The task: find, among 10 films with (001) faces that contain oxygen, a crystal whose ionisation energy comes within 0.2 eV of 9.2 eV. VASP 6.6.1 computes one candidate after the other with PBEsol. The table below shows the mean nearest-neighbour distance of every candidate, taken from earlier calculations.

| candidate | crystal structure | film | mean nearest-neighbour distance (Å) |
|---|---|---|---|
| Zr3Sn2O10(001) | – | 8 Å, Sn at the surface | 2.012 |
| ScInO3(001) | C2/m | 6.6 Å | 2.094 |
| Ba2ZnO3(001) | C2/c | 12.4 Å | 2.157 |
| LiScO2(001) | P4_12_12 | 8.2 Å | 1.918 |
| ZnSn2O5(001) | Cmcm | 10.3 Å | 1.990 |
| Ba2PbO4(001) | I4/mmm | 13.3 Å | 2.309 |
| Al2Si2O7(001) | – | 9 Å, Al at the surface | 1.643 |
| HfSnO4(001) | P2_1/c | 10.7 Å | 2.009 |
| CO2(001) | P4_12_12 | 5.6 Å | 1.311 |
| Ta2CoO6(001) | P4_2/mnm | 4.5 Å | 1.848 |

Among films with (001) faces that contain oxygen, a larger mean nearest-neighbour distance mostly goes with a lower ionisation energy, according to earlier results. The search uses this to pick its next candidate.

For Ba2ZnO3(001), the first candidate, the calculation returns 4.2 eV. Since the value lies below the target, we choose CO2(001) for its smaller mean nearest-neighbour distance, 1.311 Å. Its result is 9.1 eV. With that, the search finds its crystal and ends.